The task is to find which of 12 films that contain arsenic has an electron affinity of 3.693 eV, within 0.030 eV. The electron affinity is calculated one candidate at a time with HSE06 in VASP 6.6.1. Before these calculations, the structures were relaxed with PBE, which is a different method from the one used for the values here.

Earlier calculations give the band gap for every candidate, listed here:

```
candidate	crystal structure	film	band gap (eV)
In4SbAsP2(11-20)	–	9 Å, As at the surface	1.40
AlInAsP(11-20)	R3m	8.2 Å	2.00
PbAs2O6(11-20)	P-31m	10.0 Å	4.23
InAs(10-10)	wurtzite	15.1 Å	0.92
Al3As2P(11-20)	P3m1	8.0 Å	1.91
AlIn4As2P3(11-20)	R3m	8.4 Å	1.89
Al3GaAs3P(11-20)	R3m	10.0 Å	1.52
Al2AsP(11-20)	R3m	9.9 Å	1.54
Al3SbAs2(100)	I-4m2	8.3 Å	1.49
In2SbAs(11-20)	P3m1	4.5 Å	2.19
AlGa2SbAs2(11-20)	P3m1	4.2 Å	2.18
Al2Ga2InAs5(010)	Cm	4.1 Å	2.39
```

For films that contain arsenic, earlier results suggest a trend: the band gap and the electron affinity tend to move in opposite directions, so those with a larger band gap mostly have a smaller electron affinity. This guides which one to pick. I started with Al2Ga2InAs5(010), which gives 3.442 eV. The result is below the target. I therefore moved to a crystal with a smaller band gap, namely AlIn4As2P3(11-20) (1.89 eV), which gives 3.729 eV. The last two results, joined by a straight line, reach the target at a band gap near 1.95 eV. Al3As2P(11-20) is the nearest remaining candidate, at 1.91 eV, and comes out at 4.043 eV. This time the rule of thumb failed: Al3As2P(11-20) ended up further from the target. Clearly there is more to it than the band gap, but the search continues. Since the value is too high, the search moves to a larger band gap. The choice is In2SbAs(11-20) (2.19 eV), which gives 3.345 eV. A linear estimate from the last two runs gives a band gap of roughly 2.05 eV. The nearest crystal still available is AlInAsP(11-20) (2.00 eV), with a result of 3.708 eV. This crystal is the answer, since its result is within the tolerance of the target.